At which volume per atom does the pressure of HfO2 (fluorite) come to −20.6 GPa, within 0.4 GPa? PBE+D4 calculations in VASP were used to find out. Runs were restricted to 10.26, 10.557, 10.855, 10.893, 10.929, 11.449, 11.598, 11.747 and 11.821 Å³.

A first calculation at 11.598 Å³ returned −17.0 GPa. The last result was too high. The next setting, 11.821 Å³, was chosen on the side indicated by the fact that a smaller volume means a higher pressure. It gave −20.3 GPa. This satisfied the target value, −20.6 GPa, within the tolerance. The search was stopped after two runs.